The aim was to find the strain along [100] under uniaxial stress that brings the minimum direct gap of Sc2ZrPbO6 (Pmn2_1) to 3.08 eV, within 0.01 eV. The calculations used PBE in GPAW 26.7.0. No setting other than 0, +1.5, +3 and +4.5 % is accessible to the calculations.

The starting point was 0 %, which gave 3.03 eV. Starting at the limit of the range, the first run gave too low a value. The remaining settings all lie on one side of it. Of these, +3 % comes next. Its run gives 3.14 eV. The last two runs define a straight line that meets the target at roughly +1.4 %. The nearest setting we could use was +1.5 %, and it gave 3.08 eV. This meets the tolerance. In total, the search required three runs.